Biaxial strain in the (001) plane as a route to a target band gap in Pb3Te2S (I4/mmm)

This search looks for the biaxial strain in the (001) plane at which the band gap of Pb3Te2S (I4/mmm) equals 0.31 eV, to within 0.01 eV. All runs are done with LDA in CP2K 2026.2. The structures were relaxed with a different method, r2SCAN, before these calculations. The search is limited to the settings -0.8, 0, +0.8 and +1.6 %, since runs are possible there and nowhere else.

The search starts at 0 %. The result is 0.25 eV. That is too low. One run does not show which way to go, so a second run is made at +1.6 %. It gives 0.34 eV.

A straight line through the last two runs reaches the target at about +1.07 %. The nearest available setting is +0.8 %, which gives 0.31 eV. This is within the tolerance. The search is complete.